The bulk modulus of SnS2 (CdI2 type) should come to 48.2 GPa, within 2.0 GPa. The question is which pressure achieves this. Runs with PBE+D3(BJ) in Quantum ESPRESSO 7.5 are used to find out. Settings are fixed in advance. They are 0, 1.5, 3, 4.5 and 6 GPa, and runs are possible at these only.

A first calculation at 0 GPa gives 36.6 GPa.

Run one sat at the edge of the available settings. It came out too low. The remaining candidates all lie on one side. Next is 3 GPa. Its value is 59.3 GPa.

A linear estimate from the last two runs points to about 1.5 GPa. The closest setting that can be used is 1.5 GPa. The result there is 48.8 GPa.

The result meets the target of 48.2 GPa within the tolerance. The search stops after three runs.